On the strain along [010] under uniaxial stress at which VPt (Pmma) attains a set uniaxial stress

The strain along [010] under uniaxial stress is to be found at which VPt (Pmma) has a uniaxial stress of 7.0 GPa, within 0.8 GPa. Calculations are done with r2SCAN+SOC in the unnamed plane-wave code. Runs are restricted to the settings -1.6, -0.8, +0.8 and +1.6 %.

A first run at +0.8 % gives 3.8 GPa. So far the result is too low. It is known that more stretching needs more tensile stress. The next setting was therefore +1.6 %, which gave 7.1 GPa. The target is met at +1.6 %, with 7.1 GPa, after two runs. Interpolation between runs puts exactly 7.0 GPa at about +1.576 %.